Which share of Si replaced by Ge gives TiTaSi4 (Amm2) the lattice parameter c I want

This page records a search for the share of Si replaced by Ge that brings the lattice parameter c of TiTaSi4 (Amm2) to 13.832 Å (tolerance 0.020 Å), using PET-MAD-S 1.6 in UPET. The only settings available for runs are 0, 5, 12.5 and 25 %.

I started at 0 %, which gives 13.703 Å. Since the starting setting was already an extreme one and the result was too low, I could only move in one direction. The next run, with 5 %, gives 13.735 Å. By a straight line through the two latest results the target lies at about 20.2 %. At 25 %, the closest available, I get 13.863 Å. The target lies between the results at 5 % and 25 %, so I tried 12.5 %, in between. It gives 13.785 Å. The two neighbouring settings 12.5 % and 25 % enclose the target of 13.832 Å, but both results miss it by more than the tolerance. The best I have is 25 %, which gives 13.863 Å. By linear interpolation, the target would sit at about 20.0 %.